For NiAg5Sn2 (Pm), the biaxial strain in the (001) plane is varied until the in-plane stress comes within 0.10 GPa of 1.36 GPa, with each setting calculated in VASP at the PBE level. Only the settings -1.5, -0.75, +0.75 and +1.5 % are available for runs.

A first calculation at -1.5 % yields -1.07 GPa. So far the result is too low. It is known that more stretching needs more tensile stress. The search is therefore moved to -0.75 %, and -0.60 GPa is obtained. A straight line through the last two runs reaches the target at about +2.38 %. The nearest available setting, +1.5 %, is used next and gives 1.38 GPa. The search therefore ends, the target of 1.36 GPa having been reached within the tolerance after three runs.